Screening of crystals that contain vanadium for a chosen formation energy

The question is which of 13 crystals that contain vanadium has a formation energy of −0.62 eV/atom, within 0.05 eV/atom. The formation energy is calculated with PBEsol in Quantum ESPRESSO, one candidate at a time. The following table gives the volume per atom of the candidates. These values come from earlier calculations.

| candidate | volume per atom (Å³) |
|---|---|
| VSi2 (P6_222) | 12.44 |
| Ta4NbVN6 (P3) | 10.87 |
| TiVSi4 (Amm2) | 13.29 |
| Ta2VCN2 (Amm2) | 10.90 |
| VZn2Al (P4/mmm) | 13.51 |
| VMo (Cmmm) | 14.07 |
| V2N (I4_1/amd) | 10.42 |
| Nb3VC2N2 (Cm) | 10.44 |
| MgVSbO6 (Cm) | 11.68 |
| VAlFe2 (Heusler) | 11.20 |
| V4Au5 (I4/mmm) | 15.31 |
| Ta3V2N5 (P-6m2) | 9.79 |
| VIrSi2 (Pmc2_1) | 13.21 |

For crystals that contain vanadium, earlier results link the volume per atom to the formation energy. A larger volume per atom mostly means a higher formation energy. Candidates are chosen accordingly.

Run 1: TiVSi4. Result: −0.53 eV/atom. Too high. The next pick is VIrSi2, whose volume per atom is smaller, at 13.21 Å³. It gives −0.43 eV/atom. Against expectation, VIrSi2 moved the result away from the target. The volume per atom does not explain everything. Since the value is too high, MgVSbO6 follows. Its volume per atom of 11.68 Å³ is smaller. The calculation gives −2.04 eV/atom. The value lies below the target. So the next candidate should have a larger volume per atom. VSi2 is chosen, at 12.44 Å³. Its result is −0.59 eV/atom. This crystal is the one sought. The search ends after four runs.